Among 11 crystals of four elements, the task is to find one with a band gap of 0.451 eV, within 0.100 eV. Candidates were run with SCAN in VASP 6.6.1, one by one.

Previous calculations already provide the formation energy for all candidates. They are collected in the table.

| candidate | formation energy (eV/atom) |
|---|---|
| Hf4NiPt3Ge4 (R3m) | -1.1662 |
| BaTa2Bi2O9 (I4/mmm) | -2.5549 |
| HfGe2SnO8 (Cmmm) | -2.3154 |
| LuTa2AlO8 (P2) | -3.3457 |
| Sr2ZrPbO6 (Fm-3m) | -2.7529 |
| ZrSi4GeN8 (F-43m) | -0.9703 |
| YAl3In4N8 (Cm) | -0.8112 |
| GaAgHg2S4 (Pmn2_1) | -0.3846 |
| Ba2ZrPbO6 (P4/mmm) | -2.8013 |
| Mg4TiSiO8 (F-43m) | -3.1776 |
| GaBPN (P3m1) | -0.5062 |

The choice is guided by earlier results for crystals of four elements. In these, crystals with a higher formation energy mostly have a smaller band gap.

A first calculation for LuTa2AlO8 yields a band gap of 4.182 eV. The result lies above the target. We therefore moved to a higher formation energy and tried GaBPN (-0.5062 eV/atom), which gives 0.767 eV. Above the target, so the search turns to a higher formation energy. For GaAgHg2S4, with a formation energy of -0.3846 eV/atom, the result is 0.506 eV. That matches the target of 0.451 eV, and the search ends with this crystal.